The aim is to identify which of 17 films with (11-20) faces has an ionisation energy of 6.132 eV, to within 0.060 eV. The ionisation energy is calculated with PBE in the unnamed code, one candidate at a time.

Values of the band gap, obtained in earlier calculations, are available for all candidates and are given below.

| candidate | crystal structure | film | band gap (eV) |
|---|---|---|---|
| MgGeN2(11-20) | P3m1 | 9.7 Å | 0.76 |
| Ga2In2AsPN2(11-20) | – | 7 Å, P at the surface | 0.19 |
| GaBP2(11-20) | P3m1 | 8.8 Å | 0.63 |
| Cd3TeS2(11-20) | P-3m1 | 4.0 Å | 2.01 |
| AlGaO3(11-20) | R-3 | 7.4 Å | 2.25 |
| NaBiS2(11-20) | R-3m | 16.3 Å | 1.59 |
| MgZnSeS(11-20) | P3m1 | 6.0 Å | 2.66 |
| ZnSiN2(11-20) | P3m1 | 7.7 Å | 1.06 |
| GaInN2(11-20) | R3m | 8.5 Å | 0.59 |
| MgZn3Se2S2(11-20) | P3m1 | 4.0 Å | 2.86 |
| Al2InN3(11-20) | – | 10 Å, In at the surface | 1.13 |
| Zn2Cd2Te3Se(11-20) | R3m | 6.7 Å | 1.51 |
| CdHgSeS(11-20) | P3m1 | 8.6 Å | 1.20 |
| GaInSb2(11-20) | P3m1 | 4.5 Å | 1.34 |
| AlBPN(11-20) | P3m1 | 6.3 Å | 1.91 |
| BN(11-20) | wurtzite | 3.8 Å | 2.18 |
| Li4CuAgSb2(11-20) | R3m | 9.2 Å | 0.27 |

In selecting candidates, use is made of the observation, based on earlier results for films with (11-20) faces, that a larger band gap is mostly associated with a higher ionisation energy.

The calculation for AlBPN(11-20), taken first, gives 5.295 eV. The result is below the target, which points to a crystal with a larger band gap. For MgZn3Se2S2(11-20), with a band gap of 2.86 eV, the value obtained is 6.137 eV. This crystal is therefore the one that was sought, and the search ends after two runs.